Task: find the biaxial strain in the (0001) plane at which the mean nearest-neighbour distance of WMoSe2S2 (P-6m2) reaches 2.4623 Å, within 0.0007 Å. Each trial is a PBE+D3(BJ) calculation in GPAW. Keep in mind that calculations are possible at -0.75, 0, +0.75 and +1.5 % only.

The search begins at 0 %, which gives 2.4665 Å. So far the result is too high, and it is known that stretching a crystal usually moves its atoms apart. The search therefore continues with −0.75 % and obtains 2.4619 Å. This result lies within the tolerance, and the search ends here.